Control of the density of ZrTi2NbSi6Ge2 (C222) by biaxial strain in the (010) plane

We determine, with PBEsol in VASP 6.6.1, the biaxial strain in the (010) plane at which ZrTi2NbSi6Ge2 (C222) attains a density of 5.384 g/cm³ to within 0.010 g/cm³. Calculations are available only at -1.6, -0.8, 0, +0.8 and +1.6 %.

We begin at 0 % and obtain 5.490 g/cm³. With the value too high, the next step follows from physics: stretching a crystal usually lowers its density. Hence +0.8 %, giving 5.419 g/cm³. The direction is right, the step too small. At +1.6 %, further on, the result is 5.348 g/cm³. No available setting reaches the target of 5.384 g/cm³ within tolerance. The results for the neighbours +0.8 % and +1.6 % lie on either side, with +0.8 % closest at 5.419 g/cm³. A straight line between them meets the target at about +1.19 %.

The following table collects all runs above, in order of execution.

| strain (%) | density (g/cm³) |
|---|---|
| 0 | 5.490 |
| 0.8 | 5.419 |
| 1.6 | 5.348 |